## Searching among crystals that contain yttrium for a chosen degree of spin polarisation near the Fermi level

This search asks which of 11 crystals that contain yttrium reaches a degree of spin polarisation near the Fermi level of 98.5 %, with a tolerance of 4.0 %. The calculations use r2SCAN in VASP and treat the candidates one by one. For these calculations we started from crystal structures that had been relaxed with PBEsol. We already know the mean atomic mass for all candidates, and it is listed below.

```json
[
  {"candidate": "GdYP2", "structure": "R-3m", "mean atomic mass (u)": 77.0},
  {"candidate": "YScMn2O6", "structure": "P-3m1", "mean atomic mass (u)": 34.0},
  {"candidate": "YZrFe4", "structure": "F-43m", "mean atomic mass (u)": 67.3},
  {"candidate": "LaYFe2O6", "structure": "I-42m", "mean atomic mass (u)": 43.5},
  {"candidate": "ErYInCd", "structure": "F-43m", "mean atomic mass (u)": 120.8},
  {"candidate": "YZnFeO4", "structure": "R3m", "mean atomic mass (u)": 39.2},
  {"candidate": "CaY2CrO6", "structure": "R-3", "mean atomic mass (u)": 36.6},
  {"candidate": "YMnGa", "structure": "P4/nmm", "mean atomic mass (u)": 71.2},
  {"candidate": "GdYSb2", "structure": "R-3m", "mean atomic mass (u)": 122.4},
  {"candidate": "BaY2MnO5", "structure": "Immm", "mean atomic mass (u)": 50.0},
  {"candidate": "YGaFe3Bi", "structure": "P-6m2", "mean atomic mass (u)": 89.2}
]
```

We can let earlier results guide the search. Among crystals that contain yttrium, those with a higher mean atomic mass have mostly shown a lower degree of spin polarisation near the Fermi level.

For BaY2MnO5, the first candidate, the result is 30.6 %.

Since the result is too low, the next candidate should have a lower mean atomic mass. CaY2CrO6, at 36.6 u, gives 100.0 %.

Since this result falls within the tolerance, we have found the crystal that matches 98.5 %, after two runs.